**Which share of Si replaced by C gives Si (P4_32_12) the wanted lattice parameter a**

At what share of Si replaced by C does the lattice parameter a of Si (P4_32_12) reach 4.4559 Å, within 0.0600 Å? Calculations with PBE in VASP answer the question. The calculations could be run only at 0, 33.3, 58.3, 75 and 100 %.

The search begins at 58.3 %, which gives 4.6572 Å. The result lies above the target. A second run, at 100 %, is needed to find the direction. It yields 3.8036 Å. Drawing a straight line through the last two results points to about 68 %. The closest setting we can use is 75 %. It gives 4.3351 Å. The target of 4.4559 Å sits between two neighbouring settings, 58.3 % and 75 %. Both results stay outside the tolerance. So the search ends without a hit. The closest result belongs to 75 %: 4.3351 Å. A straight line between the two points meets the target at about 69 %.

Here are all the runs, in the order they were carried out.

```json
[
  {"share replaced (%)": 58.3, "a (Å)": 4.6572},
  {"share replaced (%)": 100, "a (Å)": 3.8036},
  {"share replaced (%)": 75, "a (Å)": 4.3351}
]
```